# Matching a target electron affinity within films with (11-20) faces

To find a crystal among 13 films with (11-20) faces with an electron affinity of 4.18 eV to within 0.06 eV, sequential PBE+D3(BJ) calculations were carried out in Quantum ESPRESSO. Structural relaxation had been performed beforehand with PBEsol.

The band gap of each candidate, known from earlier calculations, is listed below.

| candidate | crystal structure | film | band gap (eV) |
|---|---|---|---|
| AlInP2(11-20) | R3m | 6.0 Å | 0.610 |
| LaAlO3(11-20) | R-3c | 10.7 Å | 3.823 |
| Al2AsP(11-20) | R3m | 9.9 Å | 0.841 |
| GaAlSb2(11-20) | P3m1 | 8.7 Å | 0.954 |
| Li2Ga2TeS3(11-20) | – | 8 Å, Te at the surface | 1.726 |
| NaBiSeS(11-20) | R3m | 8.2 Å | 1.683 |
| GaInSbN(11-20) | P3m1 | 7.7 Å | 0.199 |
| AgBiS2(11-20) | R-3m | 8.0 Å | 0.835 |
| Ga2PN(11-20) | P3m1 | 7.0 Å | 1.130 |
| CdHg4Te4Se(11-20) | R3m | 9.1 Å | 0.725 |
| LiGaS2(11-20) | – | 8 Å, S at the surface | 2.155 |
| MgTe(11-20) | wurtzite | 20.5 Å | 2.608 |
| AlGaSbAs(11-20) | R3m | 8.3 Å | 0.801 |

Earlier results for films with (11-20) faces showed that those with a larger band gap mostly had a smaller electron affinity. This trend guided the choice of candidates.

First, 4.04 eV was obtained for Li2Ga2TeS3(11-20). The value lay below the target, and the search moved to a smaller band gap. The candidate NaBiSeS(11-20), with a band gap of 1.683 eV, gave 3.11 eV. Contrary to the guiding tendency, the result for NaBiSeS(11-20) moved away from the target. Factors other than the band gap evidently played a role, and the search continued. To raise the result, we selected GaInSbN(11-20), whose band gap of 0.199 eV was smaller, and obtained 4.31 eV. Drawing a straight line through the last two results gave an estimated band gap of about 0.360 eV. The closest remaining candidate was AlInP2(11-20), with 0.610 eV, which gave 4.85 eV. With AlInP2(11-20), the result moved in the wrong direction, which indicated that the band gap was not all that counted. Further candidates were calculated. Since the value exceeded the target, the next candidate was chosen with a larger band gap. The calculation for Ga2PN(11-20) (1.130 eV) yielded 4.18 eV. With 4.18 eV, Ga2PN(11-20) satisfied the target, and the search ended after five runs.